Which of 12 crystals of space group P4/mmm has an electronic permittivity of 4.58, to within 0.10? To answer this, candidates are calculated one after another with PBEsol, using VASP 6.6.1.

The table below records the band gap of the candidates, taken from earlier calculations.

| candidate | band gap (eV) |
|---|---|
| Mg2SO | 3.12 |
| RbHf2AlO6 | 2.35 |
| K2IBr | 4.01 |
| Li2TaNbO6 | 1.57 |
| CsLiNb2O6 | 1.39 |
| Rb2PtCl4 | 1.95 |
| CsNaF2 | 3.95 |
| AlAg2F5 | 1.59 |
| KLaZr2O6 | 3.00 |
| Cs2PdBr4 | 1.43 |
| K3Ta2NbO9 | 1.57 |
| RbKIBr | 3.99 |

The choice among the candidates draws on earlier results for crystals of space group P4/mmm, in which those with a larger band gap mostly have a lower electronic permittivity. The first candidate is KLaZr2O6, whose electronic permittivity comes out as 4.78. The last result is too high, so a crystal with a larger band gap was taken next: CsNaF2, with a band gap of 3.95 eV. It gave 2.20. A straight line through the last two results places the target at a band gap of about 3.07 eV. Of the remaining candidates, Mg2SO comes nearest, at 3.12 eV, and it gave 4.57. This crystal is therefore the one sought, and the search is concluded after three runs.